The volume per atom of VCu3Se4 (P-43m) is to be brought to 20.79 Å³, within 0.10 Å³, by varying the share of Se replaced by S. Each run is an r2SCAN calculation in GPAW 26.7.0. The accessible settings are limited to 0, 25, 50, 75 and 100 %.

A first run at 75 % yields 20.17 Å³. The result falls short of the target. A second run, at 100 %, shows the direction and gives 19.64 Å³. By a straight line through the last two points, the target lies at about 46 %. 50 % is nearest and gives 20.74 Å³. At 50 % the value is 20.74 Å³, which meets the target of 20.79 Å³. The search took three runs.